The target is a density of 15.19 g/cm³ (within 0.02 g/cm³) for Ta2W2CN3 (Imm2). Calculations with r2SCAN in VASP locate the required strain along [100] under uniaxial stress. We considered exclusively the values -1.2, 0, +1.2 and +2.4 %.

We start at +1.2 % and obtain 15.23 g/cm³. Physical reasoning sets the next step: stretching a crystal usually lowers its density. As the value is too high, the search continues at +2.4 % and obtains 15.12 g/cm³. The search ends without a match. Results for +1.2 % and +2.4 %, which are adjacent settings, bracket the target of 15.19 g/cm³, but both fall outside the tolerance. Of the two, +1.2 % comes closest at 15.23 g/cm³. Linear interpolation places the target near +1.6 %.